## Biaxial strain in its plane and the work function of In2GeTe4 (single layer)

We seek the biaxial strain in its plane at which In2GeTe4 (single layer) has a work function of 5.347 eV, within 0.005 eV. The answer comes from r2SCAN calculations in VASP 6.6.1. The available settings are -1.5, -0.75, 0, +0.75 and +1.5 %. No others can be used.

First, a run at 0 %. It gives 5.324 eV. This value is too low. With only one run, the direction is open. A second run at −1.5 % gives 5.238 eV. By a linear estimate from the last two runs, the target lies near +0.40 %. The closest setting is +0.75 %. Its result is 5.350 eV. This meets the target of 5.347 eV within the tolerance. The search ends after three runs.